### Target mean nearest-neighbour distance of PtSi2 (fluorite): search over share of Si replaced by Ge

At which share of Si replaced by Ge does the mean nearest-neighbour distance of PtSi2 (fluorite) reach 2.508 Å, within 0.004 Å? This is determined by calculations with SevenNet-l3i5 in SevenNet. No settings other than 0, 37.5, 62.5, 75 and 100 % were considered in the calculations.

At 75 %, the first run yields 2.579 Å.

The value is too high. Since one run does not show which way to go, a second run is made at 37.5 %. It gives 2.515 Å.

The last step did not go far enough, although in the right direction. The next run is made at 0 %, yielding 2.506 Å.

This value lies within the tolerance, so the search was concluded after three runs.

By interpolation between the runs, a value of exactly 2.508 Å corresponds to about 8.3 %.